The aim is to find, among 9 crystals of space group P-42m that contain selenium, a crystal whose formation energy is -1.0989 eV/atom within 0.0200 eV/atom. We use PBE in GPAW 26.7.0 and calculate one candidate at a time. Here are the mean nearest-neighbour distances of the candidates, from calculations done before.

| candidate | mean nearest-neighbour distance (Å) |
|---|---|
| Li3PSe2S2 | 2.282 |
| Zr3HfSe8 | 2.683 |
| Y4P2SeS2 | 2.703 |
| NaLi2TiCuSe4 | 2.514 |
| Y4P2Se2S | 2.727 |
| NaLi2CuMoSe4 | 2.538 |
| Zr2HfGeSe8 | 2.594 |
| NaLi2ZrCuSe4 | 2.602 |
| NaLi2HfCuSe4 | 2.593 |

Earlier work on crystals of space group P-42m that contain selenium shows that their formation energies mostly fall as their mean nearest-neighbour distances grow, so the mean nearest-neighbour distance of a candidate is a fair guide to its formation energy.

The first candidate is NaLi2TiCuSe4, and its formation energy comes out as -1.0453 eV/atom.

This is too high, so we go to a crystal with a larger mean nearest-neighbour distance: NaLi2CuMoSe4, whose mean nearest-neighbour distance is 2.538 Å. It gives -0.6524 eV/atom.

The result for NaLi2CuMoSe4 moved away from the target, against the rule of thumb. So the mean nearest-neighbour distance is not all that counts. We continue the search. We need a lower value, so we choose Y4P2Se2S with its larger mean nearest-neighbour distance of 2.727 Å. It gives -1.2810 eV/atom.

Linear estimation from the last two results points to a mean nearest-neighbour distance of about 2.672 Å. Next is Zr3HfSe8, closest at 2.683 Å, giving -1.0854 eV/atom.

This crystal meets the target of -1.0989 eV/atom, so the search stops after four runs.